Which of 8 crystals of three elements has an effective hole mass of 0.235 mₑ, within 0.040 mₑ? We calculate the effective hole mass with r2SCAN in VASP 6.6.1, one candidate after another. The calculations start from crystal structures relaxed with PBE.

The table below collects the minimum direct gap of every candidate from earlier calculations.

| candidate | minimum direct gap (eV) |
|---|---|
| Sc4GaN5 (C2/m) | 1.681 |
| Si4GeC5 (Cm) | 2.369 |
| CdPbTe2 (R3m) | 1.415 |
| Tl2BrCl (P4/mmm) | 2.491 |
| GaIn3P4 (Cm) | 0.882 |
| ScTaO4 (I4_1md) | 3.893 |
| Sc4AlN5 (R-3m) | 1.745 |
| YNbO4 (P-4m2) | 2.454 |

Earlier results for crystals of three elements show that those with a larger minimum direct gap mostly have a larger effective hole mass. This guides the choice of candidates. Our first calculation, for ScTaO4, gives an effective hole mass of 2.218 mₑ. This is too high, so we turn to a crystal with a smaller minimum direct gap: CdPbTe2, with 1.415 eV, which gives 0.595 mₑ. To bring the result down, we take a crystal with a smaller minimum direct gap, namely GaIn3P4 at 0.882 eV. Its result is 0.208 mₑ. This crystal meets the target of 0.235 mₑ, and the search stops.